### Which biaxial strain in the (001) plane yields the wanted volume per atom for BAs (zinc blende)

Runs with PET-OMat-S in UPET search for the biaxial strain in the (001) plane that brings the volume per atom of BAs (zinc blende) to 14.17 Å³, within 0.03 Å³. At 0, +1, +2 and +3 % a run is possible, and at no other setting.

The first run, at 0 %, gives 13.98 Å³. Current value: too low. It is known that stretching a crystal usually gives it more volume. Accordingly, +2 % comes next and gives 14.39 Å³. From the last two runs, a linear estimate gives roughly +0.9 %. +1 % is the nearest setting on offer, and it yields 14.18 Å³. Here the search ends, since the result is within the tolerance.